Locating a crystal of required effective hole mass among crystals of space group I-4m2 that contain oxygen

Among 10 crystals of space group I-4m2 that contain oxygen we look for a crystal whose effective hole mass is 0.595 mₑ to within 0.090 mₑ. Each candidate is calculated separately with PBE, using CP2K.

The table below gives the minimum direct gap of every candidate, taken from earlier calculations.

```
candidate    minimum direct gap (eV)
YTi2TaO8                        2.67
La2Zr3ZnO10                     2.79
TaSi2SbO8                       1.14
TaInSi2O8                       3.76
NbBiO4                          1.94
ZrSi2SnO8                       2.19
ScNbO4                          2.24
YNbO4                           2.31
TiSi2SnO8                       2.48
La3Ti2N3O4                      1.02
```

Among crystals of space group I-4m2 that contain oxygen, earlier results show a common trend: the larger the minimum direct gap, the larger the effective hole mass, in most cases. This trend directs the search.

For TaInSi2O8, chosen first, the result is 2.417 mₑ. This is too high, so a crystal with a smaller minimum direct gap is taken next: YNbO4, with 2.31 eV. It gives 2.946 mₑ. The rule of thumb fails for YNbO4, whose result moved away from the target. The minimum direct gap is a guide, not a complete description, and further candidates are needed. Since the value exceeds the target, we turn to a crystal with a smaller minimum direct gap, La3Ti2N3O4 (1.02 eV). Its result is 0.608 mₑ. This matches the target of 0.595 mₑ within the tolerance. The crystal sought has been found.